## The share of Si replaced by Ge at which SiC (P6_3mc) attains a given lattice parameter c

Calculations with r2SCAN in the unnamed code serve to find the share of Si replaced by Ge at which the lattice parameter c of SiC (P6_3mc) equals 10.264 Å within 0.020 Å. Calculations are available only at 0, 25, 50, 75 and 100 %.

The initial run at 0 % yields 10.076 Å.

The first run, at the extreme end of the available settings, gives a value below the target, so only the settings on one side remain. The next is 50 %, which gives 10.328 Å.

The target lies between the results at 0 % and 50 %, so the next run is at 25 %, between them. It gives 10.210 Å.

Neither 25 % nor 50 %, adjacent among the available settings, gives a result within the tolerance, although the target of 10.264 Å lies between them. The better of the two is 25 %, with 10.210 Å. A straight line through both results meets the target at roughly 36 %.